The share of Mg replaced by Ca is sought at which the mean nearest-neighbour distance of MgTe2 (Pa-3) comes to 2.8210 Å, to within 0.0030 Å. Runs use PBEsol with GPAW 26.7.0. The answer is limited to the computed settings, which are 0, 25, 50, 75 and 100 %.

The search begins at 100 % with a result of 2.8901 Å. Because the first run, at the end of the range, gave too high a value, all remaining candidates lie on one side. The next is 75 %, with a result of 2.8744 Å. Since the last step fell short in the right direction, the search moves on to 25 %. The result is 2.8291 Å. Continuing in the same direction, the run at 0 % gives 2.8146 Å. The search ends without a setting that satisfies the tolerance. The results for the neighbours 0 % and 25 % lie on either side of 2.8210 Å. The better of the two is 0 %, at 2.8146 Å. Linear interpolation between them suggests a setting of about 11 %.